For Zn6TeSe3S2 (Pm), which share of Zn replaced by Mg gives a lattice parameter a of 6.91 Å? Within 0.02 Å is close enough. Calculations with r2SCAN in VASP 6.6.1 will tell. We can only run the calculations at 0, 16.7, 50, 83.3 and 100 %.

We start at 50 %. The result is 7.10 Å. The result lies above the target, and one run gives no direction. So we also run at 83.3 %, which gives 7.21 Å. That took us further from the target. A run on the other side, at 16.7 %, gives 6.95 Å. Fit a straight line to the last two points. It meets the target at about 6 %. So the next run is at 0 %, the nearest setting, and gives 6.91 Å. The result falls within the tolerance. No further runs are needed.

Here are all the runs from this section, listed in the order they were made.

| share replaced (%) | a (Å) |
|---|---|
| 50 | 7.10 |
| 83.3 | 7.21 |
| 16.7 | 6.95 |
| 0 | 6.91 |